Out of 14 crystals of four elements, we want the one with a maximum zone-centre phonon frequency without LO shift of 658 cm⁻¹ within 20 cm⁻¹. The maximum zone-centre phonon frequency without LO shift comes from SevenNet-l3i5 calculations in SevenNet 0.13.0, done candidate by candidate. For each candidate, the mean nearest-neighbour distance is known from earlier calculations and is given in the following table.

```
candidate           mean nearest-neighbour distance (Å)
Sr2RuSnO6 (C2/m)                                   2.13
Zr2HfRuN2 (Amm2)                                   2.16
LaGa2BiO6 (I-42m)                                  2.09
SrCaTa2O6 (P4/mmm)                                 2.19
Si3Ge2SnN8 (C2)                                    1.78
K2CuSbCl6 (Fm-3m)                                  2.75
Zn2AgAuPd2 (P-6m2)                                 2.64
TiTaVC3 (Imm2)                                     2.13
Sc2AlIn3N6 (Pm)                                    2.22
LaVSO2 (P4/mmm)                                    2.24
LaNbPb2O6 (P4/mmm)                                 2.27
NiCuAg2Sn4 (C2/m)                                  2.65
BaSrZr2O6 (Amm2)                                   2.23
BaTaPO2 (P4/mmm)                                   2.35
```

Among crystals of four elements, a larger mean nearest-neighbour distance mostly goes with a lower maximum zone-centre phonon frequency without LO shift, according to earlier results. This tells us where to look first. We start with K2CuSbCl6, which gives 274 cm⁻¹. The result is below the target. We move to a smaller mean nearest-neighbour distance and pick BaTaPO2 (2.35 Å), which gives 374 cm⁻¹. Since we fell short, we look for a smaller mean nearest-neighbour distance. LaGa2BiO6, at 2.09 Å, gives 666 cm⁻¹. That meets the target of 658 cm⁻¹ within the tolerance, and the search stops here.